Which of these 12 crystals that contain selenium has a density of 3.58 g/cm³, give or take 0.10 g/cm³? We go through them one by one, computing the density with rVV10 in the unnamed code.

Here is the mean atomic mass for each candidate, known before we start:

| candidate | mean atomic mass (u) |
|---|---|
| ZrSe2 (P2_1/c) | 83.1 |
| WMoSe3S (P3m1) | 91.5 |
| Ge2Pb2TeSe2S (Pm) | 109.7 |
| TeSe5 (C2) | 87.1 |
| TaVSn2TeSeS6 (P3m1) | 72.4 |
| Ta3WTe4Se4 (P3m1) | 129.4 |
| Sn4TeSeSO (Pm) | 91.2 |
| GaInGe2Se5 (P3m1) | 80.5 |
| Ti3WTe2Se5S (P3m1) | 84.1 |
| Sn4SeS7 (P3m1) | 64.9 |
| SiSe2 (C222_1) | 62.0 |
| VW3Se2S6 (P3m1) | 79.4 |

For crystals that contain selenium, earlier results show that the mean atomic mass and the density mostly rise together, with a higher mean atomic mass going along with a higher density, and that guides the search.

First up is Ta3WTe4Se4, which gives 8.54 g/cm³.

The result is too high, so a crystal with a lower mean atomic mass comes next: SiSe2, with a mean atomic mass of 62.0 u. It gives 3.59 g/cm³.

So this is the crystal we were looking for.